We want to find the pressure at which SnGeSiC (Pmm2) has a Fermi velocity of 8.868 ×10⁵ m/s, within 0.030 ×10⁵ m/s. The runs are done with PBEsol in VASP. Keep in mind that calculations are available only at 0, 4, 8, 12 and 16 GPa, so the answer has to be one of these settings.

At 0 GPa, the first calculation yields 8.362 ×10⁵ m/s.

A value that is too low at an extreme setting leaves only one direction open. Accordingly, 8 GPa was examined next, and it gave 8.850 ×10⁵ m/s. That is within the tolerance, which ends the search after two runs.